To locate the biaxial strain in the (001) plane giving a mean nearest-neighbour distance of 2.5338 Å (within 0.0007 Å) for CsHgF3 (cubic perovskite), a series of PBE calculations was run in VASP 6.6.1. The grid of settings comprised -1, 0, +1 and +2 % only.

A first calculation was made at 0 % and gave 2.5299 Å. Because stretching a crystal usually moves its atoms apart, and the result up to that point was too low, +1 % was chosen next. It gave 2.5324 Å. A straight line through the last two runs reached the target at about +1.6 %. The nearest available setting was +2 %, which gave 2.5357 Å. No setting met the tolerance. The target of 2.5338 Å lay between the results for +1 % and +2 %, which are neighbouring settings, but neither result was close enough. The closer one was +1 %, with 2.5324 Å. Linear interpolation between the two results placed the target at about +1.4 %.